# Candidate search for a specified minimum direct gap among crystals of three elements

Among 10 crystals of three elements, a crystal with a minimum direct gap of 1.9 eV, within 0.1 eV, was sought. Candidates were calculated one after another using BEEF-vdW in VASP.

Values of volume per atom for each candidate, taken from earlier calculations, were as follows.

```
candidate         structure  volume per atom (Å³)
LaGaO3     cubic perovskite                 12.11
NaBeP              P6_3/mmc                 17.23
Ge2N2O               Cmc2_1                 14.22
ZnSnO3                  R3c                 11.87
YTaO4                  P2/c                 12.69
Y2Si2Se7               C2/m                 29.13
LuSbO4               I4_1/a                 12.66
Bi2SeO2              I4/mmm                 19.53
Al3InAs4               Amm2                 25.16
NaBeSb             P6_3/mmc                 23.59
```

In earlier results for crystals of three elements, a smaller minimum direct gap was mostly found where the volume per atom was larger. This trend guided the search. For the first candidate, LuSbO4, the calculated minimum direct gap was 2.2 eV. To bring the value down toward the target, Ge2N2O was taken next for its larger volume per atom of 14.22 Å³. The result was 2.8 eV. The result for Ge2N2O did not follow the rule of thumb and moved away from the target. Volume per atom was evidently not all that mattered, and further candidates were calculated. Since the last result exceeded the target, Bi2SeO2 was tried next, as its volume per atom of 19.53 Å³ was larger. It gave 1.3 eV. The last two results, joined by a straight line, suggested a volume per atom of about 17.41 Å³. The next run was therefore for NaBeP, at 17.23 Å³, and gave 1.9 eV. With a result within the tolerance around the target of 1.9 eV, this crystal was taken as the match after four runs.